**Finding the biaxial strain in the (001) plane that gives SiGeO4 (C222_1) a chosen volume per atom**

At what biaxial strain in the (001) plane does the volume per atom of SiGeO4 (C222_1) come to 15.101 Å³, give or take 0.040 Å³? This search answers the question with PBEsol calculations run in Quantum ESPRESSO. Runs are available at 0, +1, +2 and +3 % and at no other settings.

The first run, at 0 %, gives 14.550 Å³. The value obtained so far is too low. Since stretching a crystal usually gives it more volume, the next run uses +1 %, which gives 14.828 Å³. Drawing a straight line through the last two points puts the target near +2.0 %. We run the closest available setting, +2 %, and obtain 15.119 Å³. With this result inside the tolerance, we stop after three runs.